At which strain along [11-20] under uniaxial stress does the density of TaNb2N3 (P-6m2) come to 10.573 g/cm³, within 0.010 g/cm³? Calculations with PBEsol in VASP 6.6.1 answer this. The settings that can be run are -2, -1, 0, +1 and +2 %, and nothing in between.

The search begins at 0 %, which gives 10.624 g/cm³.

So far the result is too high, and it is known that stretching a crystal usually lowers its density. The search therefore continues with +2 % and obtains 10.509 g/cm³.

Taking a straight line through the last two points, the target falls at about +0.9 %. Running at the nearest setting, +1 %, gives 10.567 g/cm³.

This result lies within the tolerance, and the search ends here.